The task was to find which of 14 crystals of space group P-6m2 had a longitudinal speed of sound of 6.430 km/s, within 0.200 km/s. The longitudinal speed of sound was calculated with PET-OMat-S in UPET 0.3.1 for one candidate at a time.

We started from the mean nearest-neighbour distance of the candidates, which earlier calculations had already provided, as given below.

| candidate | mean nearest-neighbour distance (Å) |
|---|---|
| Co6NiPt | 2.48 |
| Ti3SeS2 | 2.50 |
| V2SeS | 2.42 |
| RbKSr6 | 4.29 |
| Ti4SiGe | 2.60 |
| TaNb2VN4 | 2.19 |
| Mn2PbSb | 2.78 |
| Cs2ZrPCl | 3.09 |
| Mn4Sb3As | 2.66 |
| Li6CS | 2.16 |
| ZnNi4Pb | 2.45 |
| Ta2WCN2 | 2.20 |
| Co5Ru3 | 2.52 |
| AlGaIn2O6 | 1.98 |

We used a trend seen in earlier results for crystals of space group P-6m2: a larger mean nearest-neighbour distance mostly went with a lower longitudinal speed of sound. We started with AlGaIn2O6, which gave 6.821 km/s. Because the last result was too high, TaNb2VN4, with a larger mean nearest-neighbour distance of 2.19 Å, was calculated next and gave 7.986 km/s. Against expectation from the rule of thumb, the value for TaNb2VN4 moved away from the target, so other factors besides mean nearest-neighbour distance played a part. The search was continued. Since the value was too high, the next candidate had a larger mean nearest-neighbour distance. This was Mn4Sb3As, with a mean nearest-neighbour distance of 2.66 Å, and it gave 3.914 km/s. The last two results, joined by a straight line, suggested a mean nearest-neighbour distance of about 2.37 Å. The next run was therefore for V2SeS, at 2.42 Å, and gave 6.000 km/s. With the result too low, we chose Ta2WCN2, whose mean nearest-neighbour distance of 2.20 Å was smaller. Its calculation gave 6.305 km/s. With this result close enough to 6.430 km/s, the search among the crystals was complete.